**Finding the biaxial strain in the (001) plane that gives CaGa4O7 (C2/c) the right mean nearest-neighbour distance**

The aim here is to find the biaxial strain in the (001) plane at which the mean nearest-neighbour distance of CaGa4O7 (C2/c) reaches 1.862 Å, within 0.001 Å. Calculations with PET-OMAD-S+D3(BJ) in UPET provide the answer. Because runs can only be performed at -2, -1, 0, +1 and +2 %, the question comes down to choosing among these settings.

A first calculation at 0 % yields 1.864 Å. It is known that stretching a crystal usually moves its atoms apart. Since the value found so far is too high, the search shifts accordingly to -2 %, where the result is 1.853 Å.

The target lies between the results at -2 % and 0 %, so the next run is made at -1 %, which falls between the two. It gives 1.858 Å. No available setting delivers the target of 1.862 Å within the tolerance. It lies between the results of the neighbouring settings -1 % and 0 %, of which 0 % is closer at 1.864 Å. Drawing a straight line between those two results suggests the target would be met at around -0.3 %.